We looked for the biaxial strain in the (001) plane that brings the minimum direct gap of HfSn3O8 (Cmmm) to 3.476 eV, with a tolerance of 0.008 eV, using mBJ in VASP. For the crystal structures we relied on a previous relaxation done with PBE. Only the settings -1.5, -1, -0.5 and 0 % were possible for the runs.

We started at −0.5 % and got 3.425 eV. Since this is too low and we do not yet know which way the value changes, we also ran −1 %, which gives 3.478 eV. This is close enough to 3.476 eV, and we are done after two runs. Interpolated from our runs, the setting for exactly 3.476 eV is about −0.981 %.